# Finding the share of S replaced by Se that sets the lattice parameter c of PtTeS (P-3m1)

The question is at which share of S replaced by Se the lattice parameter c of PtTeS (P-3m1) reaches 10.2253 Å, within 0.0100 Å. Calculations with r2SCAN+D3(BJ) in the unnamed plane-wave code answer it. Runs are available only at 0, 16.7, 50, 83.3 and 100 %.

At 50 %, the first run gives 10.0685 Å.

This lies below the target. A single run cannot show the trend, so the next run is at 100 %. The result is 10.2228 Å. The target of 10.2253 Å is reached within the tolerance. The search ends here after two runs.